### How the strain along [0001] under uniaxial stress can be chosen to give Si3Ge3N8 (R3) a set minimum direct gap

Using PBE+D3(BJ) in Quantum ESPRESSO, we search for the strain along [0001] under uniaxial stress at which the minimum direct gap of Si3Ge3N8 (R3) equals 2.74 eV to within 0.02 eV. The crystal structures used here had been relaxed beforehand with PBEsol. The calculations, however, can be carried out only at 0, +1.5, +3 and +4.5 %, so any answer has to come from among these settings.

At 0 %, the first calculation gives a value of 3.02 eV. A value that is too high at an end of the range tells us which way to go, since settings exist on one side only. The next step is +1.5 %, and this run gives 2.91 eV. A linear estimate from the last two runs places the target near +3.8 %. The nearest setting we can use is +4.5 %, and there the calculation gives 2.54 eV. By a linear estimate from the last two runs, the target should lie at about +2.9 %. The run at +3 %, the nearest setting available, gives 2.74 eV. The result therefore lies close enough to the target of 2.74 eV, and we stop after four runs.